### Finding the biaxial strain in the (0001) plane that gives W4Se3S5 (P3m1) a chosen volume per atom

At what biaxial strain in the (0001) plane does the volume per atom of W4Se3S5 (P3m1) reach 18.55 Å³, within 0.06 Å³? We answer this with calculations using MACE-MPA-0+D3(BJ) in MACE 0.3.16. Only the following settings are available for runs: -3, -2, -1 and 0 %.

At 0 %, the starting point, the result is 18.71 Å³.

At this stage the value is too high. Physics helps with the next step: stretching a crystal usually gives it more volume. We therefore choose -1 %, which gives 18.42 Å³. No setting meets the target of 18.55 Å³. Its value lies between the results for the neighbouring settings -1 % and 0 %, but both miss the tolerance. The nearer one is -1 %, which gives 18.42 Å³. Interpolating linearly between them, the target would be reached at about -0.6 %.